In this exercise, we search 9 crystals of space group Cm for one with a mean nearest-neighbour distance of 2.43 Å, to within 0.03 Å. Each candidate is calculated separately with PET-OMat-S in UPET.

Before starting, here is the mean atomic mass of every candidate:

```
candidate     mean atomic mass (u)
Al2Ga3SbAs3P                 64.06
Zr3Hf2TiN4                   73.45
Ge2Sn2Te3Se                 105.56
Y2Sc2GaN5                    40.75
Zn3Cd3Te5Se                 104.20
BaNi2GeAs                    80.45
Al5Ga3As5N3                  47.54
YGa5N6                       43.46
In2B4P3N3                    33.99
```

Earlier results for crystals of space group Cm show that those with a higher mean atomic mass mostly have a larger mean nearest-neighbour distance. We use this to guide the choice.

1. We start with Zn3Cd3Te5Se. Its mean nearest-neighbour distance is 2.68 Å.
2. The result is above the target. We therefore pick a crystal with a lower mean atomic mass, Zr3Hf2TiN4 (73.45 u), and get 2.19 Å.
3. A linear estimate gives a mean atomic mass of about 88.51 u for the target. The nearest remaining candidate is BaNi2GeAs (80.45 u), which gives 2.56 Å.

The search ends here without a hit. The rule that guided it, combined with what we computed, points to a mean atomic mass somewhere from 73.45 u to 80.45 u. There is no untried candidate in that interval, so we stop. For the record, the closest result was the one for BaNi2GeAs, at 2.56 Å.